Calculations with r2SCAN in VASP are carried out at several settings of pressure in order to determine where the band gap of SrCaSn2O6 (Fm-3m) reaches 2.928 eV, within 0.030 eV. Calculations are available only at the following settings: 0, 2.5, 5 and 7.5 GPa.

The search begins at 0 GPa, where the result is 2.355 eV. At the extreme setting used first, the computed value is too low. The remaining settings lie on a single side, and 2.5 GPa is taken next. It gives 2.555 eV.

Fitting a straight line to the two most recent runs gives an estimate of about 7.2 GPa. The nearest setting that can be used is 7.5 GPa, where the result is 2.928 eV. This result is within the tolerance, and the search ends after three runs.

The table below lists each of the runs described above in the sequence in which they were carried out.

\begin{tabular}{lr}
\hline
pressure (GPa) & band gap (eV) \\
\hline
0 & 2.355 \\
2.5 & 2.555 \\
7.5 & 2.928 \\
\hline
\end{tabular}